The task is to find the strain along [111] under uniaxial stress that gives MnNi3 (Cu3Au type) a transverse strain of 0.5 % within 0.1 %. Each run is a MACE-MPA-0 calculation in MACE 0.3.16. Runs are restricted to the following settings: -2, -1, +1 and +2 %.

Starting at +1 %, the result is -0.2 %.
So far the value is too low. The next setting follows from the fact that a crystal that is stretched in one direction usually shrinks across it, which points to -1 %. Its result is 0.2 %.
A straight line through the last two runs reaches the target at about -2.5 %. The nearest available setting is -2 %, which gives 0.5 %.
That is within the tolerance, so the search stops here.